For Ti2Al5W (Pmm2), the biaxial strain in the (001) plane is sought at which the strain normal to the plane comes to −2.041 % (within 0.200 %). The runs use PET-OMat-S in UPET. The accessible settings are limited to -2, -1, +1 and +2 %.

The first run, at −1 %, gives 1.012 %. +1 % is chosen next, because the value is too high and a crystal that is stretched in a plane usually gets thinner across it. It gives −1.027 %. By a straight line through the last two points, the target lies at about +2.0 %. +2 % is nearest and gives −1.985 %. The result is close enough to −2.041 %, and the search is complete after three runs.